The maximum zone-centre phonon frequency without LO shift of TiCoSb (half-Heusler) depends on the pressure. Runs with PET-OMAD-S in UPET 0.3.1 are used to find where it comes to 258.9 cm⁻¹, within 1.0 cm⁻¹. Runs can only be done at 0, 2, 4 and 8 GPa. Nothing in between is available.

Starting at 4 GPa, the calculation returns 262.1 cm⁻¹.
The value is above the target. To find the direction, a second run is made at 2 GPa, giving 254.8 cm⁻¹.
Settings 2 GPa and 4 GPa are neighbours, and their results enclose 258.9 cm⁻¹. Both miss the tolerance. The best available choice is 4 GPa, giving 262.1 cm⁻¹, while a straight line between the two results crosses the target at about 3.1 GPa.